### Searching among crystals that contain germanium for a crystal with a chosen effective electron mass

Calculations at the rev-vdW-DF2 level in CP2K 2026.2 are used here to find, one by one, which of 10 crystals that contain germanium has an effective electron mass of 0.240 mₑ, within 0.020 mₑ.

From earlier calculations, band gap is already known for each candidate:

| candidate | band gap (eV) |
|---|---|
| GeBiSbTe4 (R3m) | 0.4 |
| GeSnSe2 (Pmc2_1) | 0.6 |
| GeBi3SbTe7 (P3m1) | 0.4 |
| GeSnS2 (Pmc2_1) | 1.0 |
| Ti3GeO8 (Cmmm) | 1.4 |
| Cd4SiGeO8 (P2/m) | 0.6 |
| Si2Ge3SnN8 (Pm) | 2.0 |
| GeBi2Sb2Te7 (P3m1) | 0.3 |
| Ge4Se3S (Pm) | 0.9 |
| ScGe2SbS5 (P3m1) | 0.7 |

The choice of candidates draws on earlier results for crystals that contain germanium, in which those with a larger band gap mostly show a larger effective electron mass.

A first calculation on Ti3GeO8 yields 0.827 mₑ. Since the result is above the target, GeBi2Sb2Te7 is chosen next for its smaller band gap of 0.3 eV. Its result is 0.119 mₑ. Too low. Next is GeSnSe2, whose band gap of 0.6 eV is larger, with a result of 0.244 mₑ. This crystal is the one that was looked for, and the search ends here.